This search looks for the biaxial strain in the (001) plane that gives AlGa2As3 (Imm2) a band gap of 1.342 eV. The tolerance is 0.020 eV. Each run uses r2SCAN in the unnamed plane-wave code. The search is limited to -1.5, -0.75, 0, +0.75 and +1.5 %. Runs cannot be made at any other setting.

First run: at 0 %, the value is 1.467 eV. The result lies above the target. A second setting is needed to see the trend. At −0.75 %, the value is 1.507 eV. A straight line through the last two runs reaches the target at about +2.34 %. The nearest available setting is +1.5 %. It gives 1.238 eV. A linear estimate from the last two runs points to about +0.63 %. The closest setting that can be used is +0.75 %. The result there is 1.355 eV. The target is met. The search ends here, after four runs.